**Matching a required minimum direct gap within a set of crystals that contain boron**

Among 11 crystals that contain boron, one is sought whose minimum direct gap equals 1.21 eV within 0.20 eV. The candidates are calculated one after the other with PBEsol in VASP.

The table below lists the mean atomic mass of each candidate, which is already known.

```
candidate       mean atomic mass (u)
AlGaB4N6 (Pm)                  18.67
Al3BN4 (P3m1)                  18.47
AlBAs2 (P3m1)                  46.91
GaBP2 (P3m1)                   35.62
Al3B3P2N4 (Cm)                 19.28
B4P3N (Pmm2)                   18.77
Nb2B2SO7 (Cm)                  29.29
Sc2GaB3N6 (Cm)                 23.01
AlBN2 (P-4m2)                  16.45
In2BP3 (I-4m2)                 55.56
LaB3O6 (C2/c)                  26.73
```

The choice is guided by earlier results for crystals that contain boron: where the mean atomic mass is higher, the minimum direct gap mostly takes a smaller value.

The search begins with AlGaB4N6. Its minimum direct gap is calculated to be 2.71 eV.

As the value exceeds the target, the next candidate should have a higher mean atomic mass. This is Nb2B2SO7, at 29.29 u, which gives 1.18 eV.

This crystal therefore satisfies the condition, and the search ends after two runs.